Among 10 crystals that contain aluminium, we look for one with a band gap of 4.7 eV within 0.1 eV, calculating candidates one at a time with LDA in ABINIT 10.8.3. All crystal structures were relaxed beforehand with r2SCAN.

The mean atomic mass of each candidate is already known:

```
candidate,structure,mean atomic mass (u)
Al4As2PN,R3m,37.8
YAl4N5,I4/m,26.7
AlWN2,P-6m2,59.7
Al2CO,P-4m2,20.5
AlGa2SbP2,P3m1,58.4
ScAl4Ga2InP8,Pm,40.9
AlIn4Sb5,I-4m2,109.5
Al2AsP,P-4m2,40.0
Al2O3,C2/m,20.4
AlIn3N4,Pm,53.4
```

Earlier results for crystals that contain aluminium show that those with a higher mean atomic mass mostly have a smaller band gap, which guides the choice. We start with AlGa2SbP2, whose band gap comes out as 0.0 eV. A lower mean atomic mass should raise the result, so Al2O3 (20.4 u) is calculated next, giving 4.7 eV. It is thus the crystal sought, identified after two runs.